The target is a density of 6.90 g/cm³ for KIn9Co2 (P6/mmm), with a tolerance of 0.03 g/cm³, and the setting to be varied is the biaxial strain in the (10-10) plane. The calculations are done with r2SCAN in VASP. The calculations are possible at the settings -3, -1.5, 0, +1.5 and +3 % and at no others.

At -1.5 %, the first run gives a value of 7.17 g/cm³. Stretching a crystal usually lowers its density, as is known from physics. With the current value too high, this fixes the side on which the next setting lies, and 0 % was therefore run. Its result was 7.02 g/cm³. A linear estimate from the last two points puts the target at roughly +1.2 %. The next run is therefore made at +1.5 %, the nearest available setting, and gives 6.89 g/cm³. This result lies close enough to the target, so no further runs are needed.